# Share of C replaced by Ga needed for a given lattice parameter c in Ge7SnC4 (Cm)

The question here is at which share of C replaced by Ga the lattice parameter c of Ge7SnC4 (Cm) reaches 9.0082 Å, within 0.0200 Å. It is answered with PET-OMAD-S calculations in UPET. For this question the available runs cover 0, 8.33, 12.5 and 25 % only.

The first run, at 12.5 %, gives 8.7145 Å.

The value lies below the target. With only one point it is unclear in which direction to move, so the next run is at 0 %. It gives 8.5812 Å.

The value moved in the wrong direction, so the search turns around to 25 %, which yields 9.0212 Å.

The value is close enough to the target of 9.0082 Å, which ends the search after three runs.

Exactly 9.0082 Å would correspond, by interpolation between the runs, to about 24.47 %.

All runs from the steps above are collected in the table below, kept in the order in which they were done.

```
share replaced (%)   c (Å)
12.5                8.7145
0                   8.5812
25                  9.0212
```